The pressure required for Sc2SiGeO7 (Cm) to have a lattice parameter a of 6.48 Å, within a tolerance of 0.01 Å, is found through a series of MACE-MPA-0 calculations in MACE. Calculations are available only at the settings 0, 4, 8 and 12 GPa.

Starting at 0 GPa, the calculation returns 6.55 Å. Physical reasoning fixes the next step. The present value is too high, and pressure usually shortens the lattice parameters, so the search continues with 8 GPa, giving 6.41 Å. Following a straight line through the two latest results leads to about 4.0 GPa. The nearest setting, 4 GPa, produces 6.48 Å. This meets the target: at 4 GPa, the value is 6.48 Å. The search took three runs.